The target here is a volume per atom of 26.94 Å³ for CdSe (wurtzite), accepted within 0.04 Å³. Runs at different values of the uniaxial strain along z are calculated with LDA in the unnamed code until one meets it. Calculations are possible at -3, -2.4, -1.2, -0.6 and 0 %. Settings in between these values are not covered.

The starting point is 0 %, and the result there is 27.11 Å³.

The current result is too high. Since stretching a crystal usually gives it more volume, the next setting is chosen on the side that corrects this, which is -1.2 %. It gives 26.79 Å³.

From the last two runs, a linear estimate puts the target at about -0.64 %. The run is made at -0.6 %, the nearest available setting, and gives 26.95 Å³.

That is close enough to the target of 26.94 Å³, and the search stops after three runs.

Here is the complete set of runs from this workflow, arranged by the order of execution.

| strain (%) | volume per atom (Å³) |
|---|---|
| 0 | 27.11 |
| -1.2 | 26.79 |
| -0.6 | 26.95 |